One candidate at a time, PBEsol calculations in Quantum ESPRESSO 7.5 give the formation energy of 11 crystals that contain zinc, until one reaches -2.40 eV/atom within 0.09 eV/atom.

Each candidate's volume per atom, as obtained in earlier calculations, is given in the table.

| candidate | structure | volume per atom (Å³) |
|---|---|---|
| ZrHfZn2O6 | Fm-3m | 13.3 |
| MgZn2Au3 | P-3m1 | 15.9 |
| Mg4ZnO5 | I4/mmm | 9.4 |
| Mg3ZnO4 | P-43m | 11.9 |
| ZnHg3Se4 | P3m1 | 27.2 |
| Zn2PCl | P-6m2 | 19.7 |
| ZnSnS2 | P-4m2 | 25.0 |
| ZnCdAsI | R3m | 30.3 |
| Mg2ZnCdSe4 | Pm | 25.6 |
| ZnAl4CdO8 | F-43m | 10.1 |
| Zn3CdO4 | R-3m | 10.5 |

In crystals that contain zinc, earlier results link a larger volume per atom mostly to a higher formation energy. This trend guides which candidate comes next.

The formation energy of ZnSnS2, the first candidate, comes out as -0.39 eV/atom. The value is above the target. A candidate with a smaller volume per atom, Mg4ZnO5 at 9.4 Å³, gives -2.50 eV/atom. The last two results, joined by a straight line, point to a volume per atom of about 10.1 Å³. The nearest candidate left is ZnAl4CdO8 (10.1 Å³), which gives -2.59 eV/atom. ZnAl4CdO8 takes the result further from the target, contrary to expectation from its volume per atom. Other factors matter, and the search continues. Since the value falls short of the target, Mg3ZnO4 follows, with a larger volume per atom (11.9 Å³) and a result of -2.35 eV/atom. With the target of -2.40 eV/atom met within tolerance, this crystal ends the search. In total, four runs were made.